## Finding the share of Se replaced by S that gives W3TeSe5 (single layer) a chosen mean nearest-neighbour distance

For W3TeSe5 (single layer), the mean nearest-neighbour distance should reach 2.423 Å, within 0.005 Å. The task is to find the share of Se replaced by S at which this happens. Each run is an LDA calculation in VASP. Results can be computed for 0, 40, 60, 80 and 100 %, but not for any other setting.

A first run is made at 60 %. It gives 2.448 Å. So far the value is too high. A single run cannot show the direction. The next run is at 0 %. It gives 2.531 Å. The last two runs define a straight line. This line reaches the target at roughly 78 %. The run at the nearest setting, 80 %, gives 2.433 Å.

The last step was in the right direction. More of the same change is needed. The run at 100 % gives 2.420 Å. The result matches 2.423 Å within the tolerance. So the search stops after four runs. Interpolation between the runs suggests that 2.423 Å is reached exactly at about 95.4 %.